Task: find the share of Si replaced by Sn that brings the volume per atom of Si (diamond) to 34.94 Å³. The result may deviate by 0.70 Å³. We compute with PBEsol in VASP. The available settings are 0, 12.5, 62.5, 75 and 100 %. No others can be used.

The first run is at 62.5 %. It gives 29.01 Å³. The result falls short of the target. We need a second point to see the trend. At 0 %, the value is 20.08 Å³. The value moved away from the target. So we switch sides and run at 75 %. The result is 30.91 Å³. Right direction, too small a step. The next run goes further, to 100 %. It returns 35.06 Å³. The target of 34.94 Å³ is met within the tolerance. The search stops here.